Goal: a density of 5.431 g/cm³ for Zn2CdHgS4 (Cm), within 0.020 g/cm³, by varying the pressure. All runs use Stillinger-Weber in LAMMPS. Runs are possible only at 0, 1.5, 3 and 6 GPa.

Run 1 at 6 GPa: 5.699 g/cm³. So far the value is too high. Given that pressure raises the density, 1.5 GPa is run next and produces 5.431 g/cm³. That is close enough to 5.431 g/cm³, and no further runs are made.